Search for the biaxial strain in the (001) plane that brings the band gap of SiGe2SnO8 (P-1) to 2.67 eV, within 0.01 eV. The values are calculated with r2SCAN in VASP. The calculations can be done at -0.5, 0, +0.5 and +1 % and at no other setting.

A first calculation at 0 % yields 2.64 eV.

A second run is needed to find the direction, since the value is too low. At -0.5 % it gives 2.71 eV. No setting meets the tolerance. -0.5 % and 0 % are neighbouring settings. The target 2.67 eV lies between their results, but neither result is close enough. The closer one is 0 %, with 2.64 eV. A straight line between the two results reaches the target at about -0.21 %.